Finding a crystal of a chosen band gap among crystals of space group R-3m

A search is made among 14 crystals of space group R-3m for a band gap of 1.733 eV, within 0.100 eV. One candidate at a time is calculated, with HSE06 in VASP. Relaxation of the structures was done earlier, with PBEsol, a different method. Known in advance for all candidates is the mean atomic mass, given in the following table.

| candidate | mean atomic mass (u) |
|---|---|
| TlBiS2 | 119 |
| KPt2Se3 | 111 |
| YInN2 | 58 |
| BaCdF4 | 54 |
| NaInSe2 | 74 |
| Cd2TeSe | 108 |
| KGdS2 | 65 |
| CaSnS2 | 56 |
| InAlN2 | 42 |
| Sb | 122 |
| AgSbTe2 | 121 |
| SiGe4 | 64 |
| Pb5Se2S3 | 129 |
| NaBiSe2 | 97 |

The choice was guided by earlier results for crystals of space group R-3m: where the mean atomic mass is higher, the band gap is mostly smaller. KPt2Se3 is calculated first. Its band gap comes out as 1.590 eV. The value lies below the target. A lower mean atomic mass is therefore sought, and Cd2TeSe, at 108 u, gives 0.000 eV. For Cd2TeSe, the result went the wrong way, contrary to expectation from the mean atomic mass. Other factors evidently play a part. The search is continued. To bring the result up, NaInSe2 is calculated next, with a lower mean atomic mass of 74 u. It gives 1.899 eV. To bring the result down, NaBiSe2 is calculated next, with a higher mean atomic mass of 97 u. It gives 1.725 eV. This crystal matches the target, so the search is stopped. Total: four runs.